The question is at which biaxial strain in the (100) plane the volume per atom of Sn3TeSe2 (I4/mmm) reaches 27.695 Å³. A tolerance of 0.060 Å³ is allowed. Calculations with PBEsol in VASP 6.6.1 answer it. Only the following settings can be computed: -2, -1, 0, +1 and +2 %.

The first run is at 0 %. It gives 27.941 Å³.
The value so far is too high. We know that stretching a crystal usually gives it more volume. The next setting is therefore -2 %. It gives 27.308 Å³.
Draw a straight line through the last two points. It meets the target near -0.8 %. At -1 %, the closest setting, we get 27.666 Å³.
The run at -1 % gives 27.666 Å³, which meets the target. In total, three runs were made.